Which of 8 crystals of three elements had a minimum direct gap of 3.639 eV, within 0.090 eV? The minimum direct gap was calculated for one candidate at a time with HSE06@PBE in GPAW 26.7.0. All crystal structures had been relaxed beforehand using r2SCAN+rVV10.

For each candidate, the mean atomic mass was known beforehand:

| candidate | mean atomic mass (u) |
|---|---|
| MgPbS2 (P3m1) | 74 |
| IrTe6Br3 (R-3c) | 120 |
| GaBN2 (P-62m) | 27 |
| ReNCl4 (I4) | 57 |
| HgPbS2 (P3m1) | 118 |
| WMoO6 (Pmn2_1) | 47 |
| AlB3N4 (Imm2) | 14 |
| Pb2OF2 (C2/m) | 94 |

For crystals of three elements, earlier results suggested that a higher mean atomic mass usually meant a smaller minimum direct gap, so the search followed that lead.

The search began with ReNCl4, which gave 2.269 eV. That was too low, so the next candidate had a lower mean atomic mass: AlB3N4, with 14 u. It gave 4.432 eV. Joining the last two results with a straight line suggested a mean atomic mass near 30 u. GaBN2, at 27 u, was the nearest remaining choice and gave 3.636 eV. The match was close enough to 3.639 eV, and the search among the crystals ended with this one.